## Choice of strain along [0001] under uniaxial stress for a target minimum direct gap of GaP (wurtzite)

For GaP (wurtzite), the strain along [0001] under uniaxial stress giving a minimum direct gap of 1.075 eV (within 0.010 eV) is determined by PBEsol+SOC calculations in GPAW. Structural relaxation preceded these calculations and was done with PBEsol. The available settings are limited to -2.4, -1.6, -0.8 and 0 %.

The first run, at 0 %, gives 1.317 eV. With the value of the first run too high at the extreme setting, the search can proceed in one direction only. It continues with -0.8 %, giving 1.243 eV.

A straight line through the two latest results meets the target near -2.62 %, so -2.4 % is run next. It gives 1.071 eV. This lies within the tolerance, and the search is complete.